**The change in volume per atom of NbRu (P4/mmm) as a function of pressure**

The task is to find the pressure at which NbRu (P4/mmm) has a change in volume per atom of -5.23 %, to within 0.20 %. The calculations use PBEsol in VASP 6.6.1. The calculations can be set up for the following settings and no others: 5, 10, 15 and 20 GPa.

A first run at 20 GPa returns -6.53 %. The first result, taken at an end of the range, was too low. This leaves only one direction open. Running with 10 GPa gives -3.55 %. The last two runs define a line that meets the target near 15.6 GPa. Running at 15 GPa, the nearest setting, gives -5.10 %. This falls within the tolerance. The search is complete after three runs.

Below, the runs described above are listed in the order they were made.

```
pressure (GPa)	change in volume (%)
20	-6.53
10	-3.55
15	-5.10
```